The task: find one of 12 crystals that contain oxygen whose shear modulus is 29.4 GPa, within 3.0 GPa. We calculate candidates one by one with SevenNet-0+D3(BJ) in SevenNet.

Earlier work gives us the volume per atom for all candidates. The table collects them.

```
candidate,structure,volume per atom (Å³)
Sr2HfSnO6,C2/m,13.593
ScGaIn2O6,R-3,11.932
NaTi2BiO6,Fm-3m,11.541
LuGa2InO6,P-3m1,11.845
LuGaO3,C2/m,12.917
CsCdCO3F,P-6m2,15.912
Al4SnPbO8,Pm,14.224
LiSn2BiO6,P4/mmm,13.243
BaSrTl4O4,P2/m,22.133
MgSn5O6,P4mm,17.481
In2Pb2O5,Ima2,16.358
Y2GaInO6,P-6m2,13.516
```

Among crystals that contain oxygen, a larger volume per atom mostly goes with a lower shear modulus, as earlier results show. This guides our next pick.

The search begins with LuGa2InO6, at a shear modulus of 68.2 GPa. We need a lower value, so we move to a larger volume per atom. In2Pb2O5 has 16.358 Å³ and gives 29.1 GPa. This crystal fits the target of 29.4 GPa. We end the search here.